The question here is at which biaxial strain in its plane the film height of Bi3SbTe6 (single layer) reaches 7.52 Å, within 0.01 Å. Calculations with r2SCAN in VASP are used to answer it. Calculations are available only at the following settings: 0, +0.8, +1.6 and +3.2 %.

The first run, at +0.8 %, gives 7.46 Å. The value is too low, and the direction to move is not yet known, so a second run follows at 0 %. It yields 7.52 Å. This is within the tolerance, so the search ends here after two runs.